Calculations with LDA in SIESTA are made one candidate at a time to find which of 13 crystals of space group R-3m that contain nitrogen has a density of states near the Fermi level of 0.18 states/eV per atom, within 0.01 states/eV per atom.

Values of mean nearest-neighbour distance for all candidates are available from previous calculations:

| candidate | mean nearest-neighbour distance (Å) |
|---|---|
| Zr4HfN5 | 2.251 |
| ZrTiN2 | 2.160 |
| ScTiN2 | 2.128 |
| GaSbN2 | 2.239 |
| Nb5CN4 | 2.179 |
| Hf4TaC2N3 | 2.230 |
| In2CN | 2.345 |
| BaZrN2 | 2.388 |
| Hf3Nb2N5 | 2.209 |
| Hf3TiN4 | 2.193 |
| Zr3TaN4 | 2.227 |
| Zr2Hf3N5 | 2.237 |
| Ca2N | 2.371 |

In earlier results for crystals of space group R-3m that contain nitrogen, the density of states near the Fermi level is mostly lower when the mean nearest-neighbour distance is larger. This relation is used to select the next candidate. The calculation for ScTiN2, chosen first, gives a density of states near the Fermi level of 0.31 states/eV per atom. This is above the target, so the next candidate has a larger mean nearest-neighbour distance: Zr4HfN5, with a mean nearest-neighbour distance of 2.251 Å. It gives 0.30 states/eV per atom. Too high. Moving to a larger mean nearest-neighbour distance, the next candidate is Ca2N (2.371 Å), with a result of 0.29 states/eV per atom. With the result too high, the search turns to a larger mean nearest-neighbour distance. BaZrN2, with 2.388 Å, gives 0.19 states/eV per atom. The result agrees with the target of 0.18 states/eV per atom within the tolerance. The search ends with this crystal.